Calculations with MACE-MPA-0 in MACE 0.3.16 serve to find the strain along [100] under uniaxial stress at which the density of TiSiGe (Fdd2) equals 5.44 g/cm³ within 0.01 g/cm³. No settings other than 0, +1, +2 and +3 % were accessible to the calculations.

Starting at 0 %, the result is 5.47 g/cm³. The result is too high, and because stretching a crystal usually lowers its density, the search moves to +1 %, where the value is 5.44 g/cm³. The result meets the target of 5.44 g/cm³ within the tolerance, so the search stops here.